### Selecting one of the crystals that contain cobalt by its formation energy

This experiment searches 11 crystals that contain cobalt for a formation energy of −0.993 eV/atom, with a tolerance of 0.070 eV/atom. The formation energy of each candidate is obtained separately with PBEsol in VASP 6.6.1.

Below is the known mean atomic mass of every candidate.

| candidate | structure | mean atomic mass (u) |
|---|---|---|
| MnCoAg2O4 | P-3m1 | 49.2 |
| TaNbCo2Ru2 | Imm2 | 99.0 |
| CoRuBi2O6 | P4/mmm | 67.4 |
| ZrTiCo2Sb2 | P-4m2 | 83.4 |
| Mn2Fe3Co3 | R-3m | 56.8 |
| TaCo2Ru2W | Imm2 | 114.1 |
| AlCoBi2O6 | R3 | 60.0 |
| Na3CoF6 | Fm-3m | 24.2 |
| CoRu | P2/m | 80.0 |
| Co2NiPd2 | R3m | 77.9 |
| CoBiO3 | P4mm | 63.2 |

Earlier work on crystals that contain cobalt shows that a higher mean atomic mass is mostly found together with a higher formation energy, and this is used to direct the search.

TaNbCo2Ru2 is calculated first, giving a formation energy of −0.143 eV/atom. This is too high, so a crystal with a lower mean atomic mass is taken next: Co2NiPd2, with 77.9 u. It gives 0.077 eV/atom. The outcome for Co2NiPd2 runs counter to the expected tendency. Clearly more than the mean atomic mass matters here. The search is continued. Since the value lies above the target, MnCoAg2O4 is chosen for its lower mean atomic mass of 49.2 u. Its result is −1.015 eV/atom. The crystal sought has thus been found, and the search is complete.